For ZnO (P4_2/mnm), the share of Zn replaced by Mg is varied until the volume per atom is 12.992 Å³ within 0.010 Å³. Each run is a PBE calculation in VASP 6.6.1. We can run at 0, 25, 50, 75 and 100 %, nothing in between.

A first calculation at 25 % yields 12.902 Å³.

The value is below the target. A single run says nothing about direction, so 50 % is tried as well and gives 12.828 Å³.

Wrong direction. Going to the other side, to 0 %, gives 12.990 Å³.

The search ends with this run, as the result lies within the tolerance.